# Mean nearest-neighbour distance across crystals that contain nickel: search for a target value

Among 12 crystals that contain nickel, we look for a mean nearest-neighbour distance of 2.6022 Å, to within 0.0100 Å, running AM05 in VASP for one candidate after another.

For guidance, the known mean atomic mass of each candidate appears in the following table.

| candidate | mean atomic mass (u) |
|---|---|
| CoNi5O6 (P-3m1) | 37 |
| NbAl2CoNi2 (Amm2) | 54 |
| ZnNiAg2 (P4/mmm) | 85 |
| Mn2ZnNi (P4/mmm) | 58 |
| NiPt (R-3m) | 127 |
| ZrNi3 (Cu3Au type) | 67 |
| Mn3CoNiPt (P4mm) | 80 |
| ZnNiCu2 (P4/mmm) | 63 |
| Ni3Pt (Cu3Au type) | 93 |
| Al2NiS4 (C2/m) | 34 |
| SrNi2Ge2 (I4/mmm) | 70 |
| Ni2Pt4Si3 (Amm2) | 109 |

For crystals that contain nickel, a higher mean atomic mass has mostly gone with a larger mean nearest-neighbour distance in earlier results. The choice is guided by that.

A first calculation, for Ni2Pt4Si3, returns 2.3553 Å.

Too low. Turning to a higher mean atomic mass, the next candidate is NiPt (127 u), which gives 2.5997 Å.

That matches the target of 2.6022 Å, so this is the crystal the search was looking for. Total: two runs.